Target mean nearest-neighbour distance among crystals that contain nickel

We search 11 crystals that contain nickel for a mean nearest-neighbour distance of 2.3629 Å within 0.0300 Å. The mean nearest-neighbour distance of each candidate is calculated separately with r2SCAN in the unnamed code. The mean atomic mass is available for all candidates and appears in the following table.

\begin{tabular}{lr}
\hline
candidate & mean atomic mass (u) \\
\hline
YNiBi (half-Heusler) & 118.9 \\
Fe3Ni8Pt (Pmmm) & 69.3 \\
KYNiO3 (Imm2) & 39.1 \\
NiMoP2 (P6\_3/mmc) & 54.1 \\
Co3NiSi8 (C2/m) & 38.3 \\
NiRu3SiGe (Pmn2\_1) & 77.1 \\
Ni3RuSi8 (Cmmm) & 41.8 \\
La2GaNiSb4 (P-4m2) & 111.7 \\
NiAuF6 (R-3) & 46.2 \\
MnNi2Sb (Heusler) & 73.5 \\
Ti4CoNi2IrSi4 (Pm) & 56.0 \\
\hline
\end{tabular}

Earlier results are available for crystals that contain nickel. They show that the mean nearest-neighbour distance mostly rises with the mean atomic mass, so a higher mean atomic mass points to a larger mean nearest-neighbour distance. This guides the selection.

The first candidate is MnNi2Sb, with a mean nearest-neighbour distance of 2.6107 Å. The value lies above the target. The next choice is NiMoP2, with a lower mean atomic mass of 54.1 u. It gives 2.3354 Å. NiMoP2 meets the target with 2.3354 Å after two runs.